Finding the biaxial strain in the (0001) plane at which CsNaF2 (R-3m) reaches a target minimum direct gap

At which biaxial strain in the (0001) plane the minimum direct gap of CsNaF2 (R-3m) comes to 7.49 eV, within 0.01 eV, is settled here by calculations with HSE06@PBE in GPAW. Before these calculations, all structures were relaxed with PBE. Only the settings 0, +0.5, +1 and +1.5 % were available for the runs.

With 0 % as the first setting, the result is 7.52 eV. A value that is too high at an end of the range leaves just one direction to go. So the search moves to +1 %. This run gives 7.46 eV. Drawing a straight line through the last two results puts the target at about +0.50 %, so the next run is at +0.5 %, the nearest setting available. It gives 7.49 eV. This is within the tolerance, so the search ends here.